For Ge3Sn (P-4m2), the strain along [110] under uniaxial stress is varied until the mean nearest-neighbour distance is 2.5748 Å within 0.0008 Å. Each run is a PET-OMat-S calculation in UPET 0.3.1. We can run at -1, 0, +1 and +2 %, nothing in between.

The first run, at +2 %, gives 2.5773 Å. Next run: 0 %, chosen because the value is too high and stretching a crystal usually moves its atoms apart. It gives 2.5694 Å. A linear estimate from the last two runs points to about +1.4 %. The closest available setting, +1 %, gives 2.5732 Å. The target of 2.5748 Å is bracketed by +1 % and +2 %, adjacent settings whose results both fall outside the tolerance. The nearer one is +1 % (2.5732 Å). By straight-line interpolation the target would be reached at about +1.4 %.